There are 13 crystals that contain yttrium to choose from. We want a volume per atom of 9.8 Å³, with a tolerance of 0.6 Å³. VASP computes one candidate at a time with AM05. The table below lists the known mean atomic mass of each candidate.

| candidate | structure | mean atomic mass (u) |
|---|---|---|
| LuYAl2O6 | Imm2 | 41.38 |
| Y3Zn2Cu | P4/mmm | 76.84 |
| YAlInN3 | P3m1 | 45.45 |
| YTaO4 | P-4m2 | 55.64 |
| NaYCdN2 | P-4m2 | 50.46 |
| Y2Se3 | P-3m1 | 82.95 |
| YPt5 | P6/mmm | 177.38 |
| Y3GaN4 | R-3m | 49.06 |
| LuYO3 | P3m1 | 62.37 |
| Cs2YAgCl6 | Fm-3m | 67.53 |
| Y2AlGa3N6 | Cm | 41.50 |
| Y2Te2O | P-6m2 | 89.80 |
| YP | rock salt | 59.94 |

We limit the rule to crystals that contain yttrium. For these, earlier results show that a higher mean atomic mass mostly means a larger volume per atom. The next candidate is chosen accordingly. We start with YTaO4. The result is 11.3 Å³. Too high. The next candidate needs a lower mean atomic mass. We take Y3GaN4, at 49.06 u. The result is 13.0 Å³. Y3GaN4 did not behave as expected. Its value moved away from the target. The mean atomic mass alone does not decide the result. We continue. To bring the value down, the search moves to a lower mean atomic mass and takes LuYAl2O6 (41.38 u), which gives 10.0 Å³. This crystal fits. The search is complete after three runs.